### On the band gap of crystals of space group Pm and the search for a target value

To identify which of 11 crystals of space group Pm has a band gap of 2.29 eV within 0.09 eV, we compute the band gap of individual candidates sequentially with LDA in CP2K 2026.2. The formation energy of each candidate, known from earlier calculations, is listed below.

| candidate | formation energy (eV/atom) |
|---|---|
| Zr2Ti2Si3Ge | -0.852 |
| ZnCd2HgS4 | -0.619 |
| Y3AlGa3InN8 | -1.114 |
| Cd4TeSe2S | -0.501 |
| Bi3Sb | 0.009 |
| ZnCd2HgTe4 | -0.309 |
| GaInSbAs | -0.157 |
| TiCdH2O4 | -2.092 |
| Si3SnPbC3 | 0.471 |
| Sc2GaAsN4 | -1.107 |
| La3In4BiO12 | -2.445 |

Within crystals of space group Pm, a higher formation energy has mostly been found together with a smaller band gap in previous results, and this observation informs which candidate is examined next.

The initial candidate, Zr2Ti2Si3Ge, returns a band gap of 0.00 eV. The result being too low, the search proceeds to La3In4BiO12, whose formation energy of -2.445 eV/atom is lower. It returns 2.88 eV. A linear estimate places the target at a formation energy of about -2.119 eV/atom. Among the candidates still available, TiCdH2O4 (-2.092 eV/atom) lies nearest and returns 2.27 eV. Accordingly, this is the crystal in question, and the search ends here.